## Among crystals of three elements, a crystal with a given refractive index

Which of 10 crystals of three elements has a refractive index of 3.19, within 0.04? The refractive index is calculated with PBEsol in VASP 6.6.1 for one candidate at a time. Listed below is the minimum direct gap of each candidate, taken from earlier calculations.

```
candidate	structure	minimum direct gap (eV)
Ce2ZrO6	P-3m1	1.88
Lu2Si2O7	Fd-3m	5.20
InB3N4	P-43m	3.36
Mg3CdTe4	Cm	1.76
Cs2GeCl6	Fm-3m	2.18
Zr3HfO8	P-43m	4.16
Ge2SnO6	C2	2.67
Li2CN2	I4/mmm	3.63
HfSnO3	cubic perovskite	1.70
ScGaP2	P3m1	1.39
```

Since earlier results for crystals of three elements show a larger minimum direct gap mostly going with a lower refractive index, the candidates are chosen accordingly.

The search starts with Ce2ZrO6, which gives 2.70. With the result below the target, HfSnO3 is chosen for its smaller minimum direct gap of 1.70 eV. It gives 2.75. Since the result is too low, the next candidate has a smaller minimum direct gap. This is ScGaP2, at 1.39 eV, and it gives 3.21. Since this is within the tolerance of the target value, this crystal is the one that was looked for, found after three runs.